**Matching a target minimum direct gap within crystals that contain indium**

The aim was to identify which of 10 crystals that contain indium had a minimum direct gap of 1.06 eV within 0.06 eV. Candidates were calculated one after the other with HSE06 in PySCF. Structural relaxation had been performed beforehand with PBE.

The table below gives the known mean atomic mass of each candidate.

```
candidate,mean atomic mass (u)
AlGaIn2As2P2 (Pm),67.27
GaInCu2O4 (P-3m1),46.95
AlGaInAs3 (P3m1),72.72
AlIn3SbP3 (Pmm2),73.27
ScInN2 (P4/mmm),46.95
AlGaIn2P4 (P-4m2),56.28
AlGaInSb3 (P3m1),96.13
AlIn2Sb3 (P3m1),103.65
InAgS2 (I-42d),71.70
GaInAsP (P3m1),72.61
```

Earlier results for crystals that contain indium showed that those with a higher mean atomic mass mostly had a smaller minimum direct gap. This trend guided the choice of candidates.

The search started with AlIn2Sb3 and obtained 0.46 eV.

The value lay below the target, and the search moved to a lower mean atomic mass. The candidate AlIn3SbP3, with a mean atomic mass of 73.27 u, gave 0.99 eV.

The last two results, joined by a straight line, pointed to a mean atomic mass of about 69.26 u. Among those left, AlGaIn2As2P2 was closest at 67.27 u, and it gave 1.07 eV.

The search among crystals ended here, as this candidate matched the target within the tolerance.